Finding the pressure that gives GaAlSb2 (P-4m2) a chosen minimum direct gap

The aim is to find the pressure at which the minimum direct gap of GaAlSb2 (P-4m2) reaches 0.633 eV, within 0.010 eV. Calculations with PBEsol in FLEUR answer this. The search is restricted to 0, 2, 4 and 6 GPa, since runs are possible at these settings alone.

Starting at 6 GPa, the calculation returns 0.744 eV. The first run was made at an extreme setting. Its result was too high. This left only the settings on one side as candidates. The next choice was 4 GPa, which gave 0.706 eV.

Drawing a straight line through the last two points places the target near 0.2 GPa. At 0 GPa, the nearest setting, the result is 0.490 eV. A straight line through the last two runs reaches the target at about 2.6 GPa. The nearest available setting is 2 GPa, which gives 0.627 eV. The result meets the target of 0.633 eV within the tolerance. No further run is needed, and the search ends after four runs.